Out of 11 crystals that contain zirconium we seek one whose elastic constant C33 is 106 GPa to within 10 GPa, computing the elastic constant C33 for one candidate at a time with PET-OMat-S in UPET. For each candidate, the table lists the mean nearest-neighbour distance obtained in earlier calculations.

| candidate | structure | mean nearest-neighbour distance (Å) |
|---|---|---|
| ZrMnC | I-4m2 | 2.0859 |
| ZrRuC | P-62m | 2.3857 |
| ZrSeS | R3m | 2.6180 |
| ZrTiS2 | P4mm | 2.5527 |
| ZrWSi | P3m1 | 2.5390 |
| ZrHf2WN4 | P-3m1 | 2.2631 |
| ZrHf5N6 | P-3m1 | 2.2615 |
| ZrHfNi6 | P-6m2 | 2.5289 |
| ZrCr2N3 | I4/mmm | 2.0535 |
| ZrNb3N4 | R-3m | 2.2390 |
| Zr3CN | R3c | 2.2759 |

For crystals that contain zirconium, earlier results suggest that the mean nearest-neighbour distance and the elastic constant C33 mostly move in opposite directions. Candidates with a larger mean nearest-neighbour distance are therefore expected to have a lower elastic constant C33.

The first run is for ZrHfNi6 and gives 309 GPa.

The result lies above the target, which points to a larger mean nearest-neighbour distance. The next candidate is ZrSeS, with 2.6180 Å, and it gives 78 GPa.

Joining the last two results by a straight line gives a mean nearest-neighbour distance of roughly 2.6072 Å for the target. The nearest candidate left is ZrTiS2 (2.5527 Å), and it gives 100 GPa.

The result matches the target of 106 GPa within the tolerance, and this crystal is the one sought. The search ends after three runs.